Which of the crystals of space group P-1 that contain nitrogen has the wanted band gap

Among 12 crystals of space group P-1 that contain nitrogen, we look for one with a band gap within 0.1 eV of 0.8 eV. Calculations with PBE in VASP are run for one candidate at a time.

From earlier calculations we know the mean nearest-neighbour distance of each candidate. These values are collected below.

```
candidate      mean nearest-neighbour distance (Å)
HfNF                                         2.069
Sc2Al3GaN6                                   2.072
Sc8Al2GaInN12                                2.187
Sc8GaInN10                                   2.224
Rb3Ag2AuC6N6                                 1.627
ScInN2                                       2.273
YScIn2N4                                     2.304
ScAl2Ga2N5                                   2.058
YSc8InN10                                    2.230
Sc2AlGaN4                                    2.122
Rb3AgAu2C6N6                                 1.623
YAl10InN12                                   2.005
```

Earlier results for crystals of space group P-1 that contain nitrogen show that those with a larger mean nearest-neighbour distance mostly have a smaller band gap. This guides the choice.

The first candidate is YAl10InN12, with a band gap of 3.6 eV.

The value exceeds the target, which points to a crystal with a larger mean nearest-neighbour distance. YScIn2N4 has 2.304 Å, and its calculation gives 0.8 eV.

The search is therefore complete after two runs, and this crystal is the answer.